This section describes a search among 9 crystals with the fluorite structure for an electronic permittivity of 3.072 (tolerance 0.040). Candidates were calculated sequentially with PBE in Quantum ESPRESSO.

Each candidate's band gap is already known from earlier calculations, and the values are tabulated as follows.

| candidate | band gap (eV) |
|---|---|
| MgF2 | 6.2 |
| SrH2 | 0.9 |
| BaBr2 | 4.5 |
| CaCl2 | 4.9 |
| BaI2 | 3.6 |
| SrBr2 | 4.1 |
| BaCl2 | 5.5 |
| BeF2 | 6.1 |
| SrCl2 | 5.2 |

Earlier results for crystals with the fluorite structure show that those with a larger band gap mostly have a lower electronic permittivity, and this trend was used to guide the choice of candidates.

The calculation for BaBr2, the first candidate, gives 3.231. Since the result is too high, a candidate with a larger band gap was selected, namely CaCl2 (4.9 eV), which gives 3.087. This is the crystal sought, identified after two runs.